The aim here is to find the share of Al replaced by In at which the lattice parameter a of AlN (rock salt) reaches 4.2747 Å, to within 0.0300 Å. This was done with calculations using PBE in VASP. In practice, runs were possible at the following settings and no others: 0, 25, 50, 75 and 100 %.

The search began with a run at 100 %, giving 4.7075 Å. The first run used the setting at one end of the available range, and the value it gave was too high. This meant that only the settings on one side of it were left to try, so the next run used 50 %, which gave 4.4509 Å.

A straight line through the last two runs reaches the target at about 16 %. The nearest available setting is 25 %, which gives 4.2842 Å. As this falls within the tolerance, no further runs were needed.

The table below lists all of the runs described above, in the order in which they were carried out.

```
share replaced (%)   a (Å)
100                 4.7075
50                  4.4509
25                  4.2842
```